**Screening crystals of three elements for a given Young's modulus**

Which of 13 crystals of three elements has a Young's modulus of 181.2 GPa, within 10.0 GPa? The Young's modulus is calculated with PET-MAD-S 1.6 in UPET 0.3.1, one candidate at a time. Each candidate has a volume per atom from earlier calculations. These are listed below.

\begin{tabular}{lr}
\hline
candidate & volume per atom (Å³) \\
\hline
LaSeBr (Pnma) & 28.0 \\
GeSnTe2 (P4/mmm) & 29.7 \\
Na6BiP (P-6m2) & 26.8 \\
Cu3I2Br (Cm) & 25.7 \\
V3Si4As2 (C222) & 13.2 \\
CsNaCl2 (Cmcm) & 30.7 \\
Lu2ScAl9 (P-3m1) & 18.0 \\
TiTa5C6 (Cmmm) & 11.0 \\
In5Sb2As3 (Imm2) & 30.9 \\
Mg5Cd3S8 (P-42m) & 23.6 \\
ZrSiC2 (Pmc2\_1) & 13.1 \\
AlBP2 (P-4m2) & 15.8 \\
Al2CdCu (P-3m1) & 18.6 \\
\hline
\end{tabular}

The search is guided by earlier results for crystals of three elements, in which a larger volume per atom mostly came with a lower Young's modulus.

For GeSnTe2, the first candidate, the Young's modulus is 62.6 GPa.

Since the value is below the target, the search moves to a smaller volume per atom. Mg5Cd3S8, at 23.6 Å³, yields 51.2 GPa.

Contrary to the rule of thumb, Mg5Cd3S8 lies further from the target. Factors other than the volume per atom play a part. The search goes on. Since the value is below the target, the search moves to a smaller volume per atom. AlBP2, at 15.8 Å³, yields 185.8 GPa.

With this result inside the tolerance, the crystal is identified and the search is complete after three runs.